The question to be answered is at which strain along [110] under uniaxial stress the uniaxial stress of Al7NiPt2Ru4 (P4mm) reaches 3.41 GPa, within 0.70 GPa. It is answered by calculations with PBEsol in VASP. Calculations can be carried out at the following settings only: -2.4, -1.2, +1.2 and +2.4 %.

First, the calculation is carried out at -1.2 %. The result is -3.64 GPa. It is known that more stretching needs more tensile stress. With the current value too low, the setting is therefore moved to +2.4 %, and 6.76 GPa is obtained. If the last two points are joined by a straight line, the target is met at roughly +1.2 %. At +1.2 %, the nearest setting that can be used, the result is 3.47 GPa. Since this lies within the tolerance, no further run is needed.

The runs are collected in the following table, in the order in which they were made.

```
strain (%)	uniaxial stress (GPa)
-1.2	-3.64
2.4	6.76
1.2	3.47
```